Candidates for a given surface energy from films with (11-20) faces

The goal is to find, among 10 films with (11-20) faces, a crystal with a surface energy of 0.68 J/m². A deviation of 0.05 J/m² is accepted. The surface energy of each candidate is computed separately with PET-OMAD-S in UPET. Earlier calculations provide one mean nearest-neighbour distance per candidate. The table lists these values.

<table>
<tr><th>candidate</th><th>crystal structure</th><th>film</th><th>mean nearest-neighbour distance (Å)</th></tr>
<tr><td>Zn4HgTe5(11-20)</td><td>R3m</td><td>8.7 Å</td><td>2.61</td></tr>
<tr><td>Al3In2As5(11-20)</td><td>R3m</td><td>6.2 Å</td><td>2.48</td></tr>
<tr><td>NbN(11-20)</td><td>WC type</td><td>7.4 Å</td><td>2.12</td></tr>
<tr><td>WMoN2(11-20)</td><td>P3m1</td><td>5.8 Å</td><td>1.95</td></tr>
<tr><td>Si4GeC(11-20)</td><td>P3m1</td><td>7.2 Å</td><td>2.14</td></tr>
<tr><td>Mg2GeSe3(11-20)</td><td>P-3m1</td><td>7.9 Å</td><td>2.56</td></tr>
<tr><td>GaInSbP(11-20)</td><td>R3m</td><td>6.4 Å</td><td>2.49</td></tr>
<tr><td>CsLuS2(11-20)</td><td>R-3m</td><td>5.9 Å</td><td>2.80</td></tr>
<tr><td>Ga2Te3(11-20)</td><td>R-3m</td><td>6.1 Å</td><td>2.70</td></tr>
<tr><td>LaHg2(11-20)</td><td>P6/mmm</td><td>7.5 Å</td><td>3.07</td></tr>
</table>

For films with (11-20) faces, earlier results link the mean nearest-neighbour distance and the surface energy. Where the mean nearest-neighbour distance is larger, the surface energy is mostly lower. This guides the selection. We start with CsLuS2(11-20). The calculation gives 0.58 J/m². The target is higher than this result. A candidate with a smaller mean nearest-neighbour distance is therefore chosen. Ga2Te3(11-20), at 2.70 Å, gives 0.42 J/m². Contrary to expectation, Ga2Te3(11-20) moved the result away from the target. The mean nearest-neighbour distance is only a rough guide. To bring the result up, we choose Zn4HgTe5(11-20), whose mean nearest-neighbour distance is smaller at 2.61 Å. The calculation gives 0.25 J/m². The result for Zn4HgTe5(11-20) moved away from the target, against the rule of thumb. So mean nearest-neighbour distance is not all that counts. Since the value is too low, GaInSbP(11-20) is taken next for its smaller mean nearest-neighbour distance of 2.49 Å. The result is 0.41 J/m². The value is below the target. The next candidate needs a smaller mean nearest-neighbour distance. Al3In2As5(11-20) has 2.48 Å and gives 0.67 J/m². This crystal fulfils the target of 0.68 J/m². The search is complete.